Which of the 14 films with (100) faces has an ionisation energy of 6.404 eV, within 0.100 eV? We calculate the ionisation energy of one candidate after another with PBEsol in VASP 6.6.1. Each candidate has already had its band gap calculated, and these earlier results are summarised below.

| candidate | crystal structure | film | band gap (eV) |
|---|---|---|---|
| Ba2CdAs2(100) | Cmc2_1 | 6.8 Å | 0.644 |
| Ga3Sb2P(100) | Imm2 | 8.3 Å | 0.738 |
| MgZn2O3(100) | C2 | 9.7 Å | 1.687 |
| KC(100) | Immm | 4.7 Å | 2.848 |
| Sr2CN2Cl2(100) | C2/m | 14.3 Å | 3.532 |
| Ta2O5(100) | Pmmn | 7.7 Å | 2.556 |
| Al5Sb3As2(100) | I-4m2 | 8.5 Å | 0.647 |
| Zn3CdHgSe5(100) | Imm2 | 8.2 Å | 1.180 |
| Al2In2S5O(100) | C2 | 9.1 Å | 0.950 |
| Mg3Br4F2(100) | I4/mmm | 15.4 Å | 3.466 |
| KCdSb(100) | P4/nmm | 7.2 Å | 0.262 |
| HgCdTe2(100) | Pmn2_1 | 4.6 Å | 1.905 |
| AlGa4Sb5(100) | Imm2 | 8.7 Å | 0.563 |
| AlGa4As5(100) | Imm2 | 4.0 Å | 1.595 |

For films with (100) faces, earlier results indicate that the band gap and the ionisation energy mostly rise together, with a larger band gap going with a higher ionisation energy. We let this guide the search. The first candidate is Mg3Br4F2(100), whose ionisation energy comes out at 7.363 eV. The value is too high. A smaller band gap should help, so we take Ta2O5(100), whose band gap is 2.556 eV, and obtain 6.467 eV. This is the crystal we were looking for, so the search ends here after two runs.